## The share of Zn replaced by Cd that gives MgZn2O3 (Cm) a chosen formation energy

Task: find the share of Zn replaced by Cd at which the formation energy of MgZn2O3 (Cm) reaches -1.9286 eV/atom, within 0.0200 eV/atom. Calculations with PBE+D3 in SIESTA answer this. Runs are possible only at 0, 25, 50, 75 and 100 %.

At 100 %, the first result is -1.6924 eV/atom. Already at an end of the range, the first run gave a value that is too high. That leaves settings on one side only. Next is 75 %, which gives -1.7736 eV/atom. By a linear estimate, the target lies near 27 %. The next run uses the nearest setting, 25 %, and returns -1.9202 eV/atom. Close enough to -1.9286 eV/atom. The search stops after three runs.